This page tracks a search among 9 films with (100) faces. The goal is a net spin moment per atom of 0.37 μB, give or take 0.09 μB. Candidates are calculated one by one with r2SCAN in the unnamed plane-wave code. The crystal structures were relaxed beforehand with PBEsol.

For each candidate, the density of states near the Fermi level is known from earlier calculations. The table lists these values.

| candidate | crystal structure | film | DOS within 0.2 eV of the Fermi level (states/eV per atom) |
|---|---|---|---|
| Mn2Fe2Co(100) | C2/m | 11.5 Å | 0.80 |
| Fe4Ni(100) | – | 12 Å, Fe at the surface | 0.60 |
| Co3Ru3Si3Ge2Pb(100) | – | 14 Å, Pb at the surface | 0.47 |
| CoRh2Ru(100) | – | 8 Å, Ru at the surface | 1.23 |
| Ni5Pd(100) | C2/m | 3.8 Å | 1.04 |
| Ti2Nb2SeO7(100) | – | 13 Å, Se at the surface | 0.35 |
| Fe2Co3NiIr(100) | – | 10 Å, Ir at the surface | 0.81 |
| LaMnAs(100) | – | 8 Å, La at the surface | 0.77 |
| FeCoB2(100) | I-4m2 | 4.4 Å | 0.59 |

For films with (100) faces, earlier results link density of states near the Fermi level and net spin moment per atom. A higher density of states near the Fermi level usually means a larger net spin moment per atom. The choice follows that link.

1. First up is Co3Ru3Si3Ge2Pb(100), with a net spin moment per atom of 0.17 μB.
2. This is too low. So we pick a crystal with a higher density of states near the Fermi level: Fe4Ni(100), at 0.60 states/eV per atom. It gives 2.40 μB.
3. The result is above the target. The next candidate should have a lower density of states near the Fermi level. We take FeCoB2(100), whose density of states near the Fermi level is 0.59 states/eV per atom, and get 0.66 μB.

The density of states near the Fermi level range left open by the search is 0.47 states/eV per atom to 0.59 states/eV per atom. This range follows from the results so far and the rule used to pick candidates. There are no untried candidates inside it. The search therefore ends here, after three runs. Of the crystals tried, Co3Ru3Si3Ge2Pb(100) came closest with 0.17 μB.